Search over strain along [100] under uniaxial stress for a target density of WAs2 (C2/m)

This search looks for the strain along [100] under uniaxial stress at which WAs2 (C2/m) reaches a density of 10.36 g/cm³, within 0.02 g/cm³. I ran the calculations with PBE in SIESTA. The available settings are limited to -1.5, 0, +1.5 and +3 %, and I have no runs at any other value.

Starting point: 0 %, result 10.47 g/cm³.

At this point the result is too high. I know that stretching a crystal usually lowers its density, so the next setting to try is +3 %. It gave 10.30 g/cm³.

The linear estimate from the two latest runs is +1.9 %. Taking the nearest setting, +1.5 %, I obtained 10.39 g/cm³.

I found no setting that gives 10.36 g/cm³ within the tolerance. The settings +1.5 % and +3 % are adjacent, and their results lie on either side of the target without reaching it. Of the two, +1.5 % comes closest with 10.39 g/cm³. Interpolating linearly, the target would be reached at about +2.0 %.

The following table gives each run I performed, in the order in which it was done.

```
strain (%)	density (g/cm³)
0	10.47
3	10.30
1.5	10.39
```